We determine the pressure for which the lattice parameter a of HfPbSO2 (Pmm2) comes to 4.01 Å, within 0.01 Å, by a sequence of calculations with MACE-MPA-0 in MACE 0.3.16. At settings other than 0, 4, 8, 12 and 16 GPa, no runs could be done.

A first run is made at 0 GPa. It gives 4.12 Å.

It is known that pressure usually shortens the lattice parameters. With the current value too high, the search therefore moves to 4 GPa, where the result is 4.10 Å.

The direction was correct, the step too small. Continuing to 8 GPa gives 4.07 Å.

A straight line through the last two runs reaches the target at about 16.0 GPa. The nearest available setting is 16 GPa, which gives 4.01 Å.

The result therefore agrees with the target of 4.01 Å within the tolerance, and no further run is needed.